Here we search for a mean nearest-neighbour distance of 2.70 Å, within 0.03 Å, among 11 crystals that contain germanium. Candidates are calculated one at a time with PET-OMat-S in UPET.

We already know the mean atomic mass of all candidates. They are listed below.

```
candidate    structure  mean atomic mass (u)
SrAg2Ge2        I4/mmm                  89.7
Ti3GeO8             C2                  28.7
Si3Ge2Pb3C4         Cm                  74.9
GeSnPb2Cl8        P2/m                  74.1
GeTeO4            Cmmm                  44.0
Mg4GeBr4         P-43m                  54.4
Mg2TiGeO6           R3                  26.5
NiPtGe           I-4m2                 108.8
NbGe2           P6_222                  79.4
ZnGa2GeN4        I-42m                  41.7
Ti2Ni2SiGe      Pmn2_1                  52.3
```

Earlier results tell us something useful here: among crystals that contain germanium, the mean nearest-neighbour distance is mostly larger when the mean atomic mass is higher. The choice of candidates follows this trend. For Mg2TiGeO6, our first candidate, the calculation gives 1.92 Å. Too low. Next is Si3Ge2Pb3C4, whose mean atomic mass is higher, at 74.9 u. Its result is 2.09 Å. We need a higher result, which points to a higher mean atomic mass. SrAg2Ge2, with 89.7 u, gives 2.76 Å. From a linear estimate based on the last two runs, the target should lie at a mean atomic mass near 88.4 u. The closest candidate left is NbGe2, with 79.4 u. Its result is 2.69 Å. The result is within the tolerance, and this crystal is the one the search was after.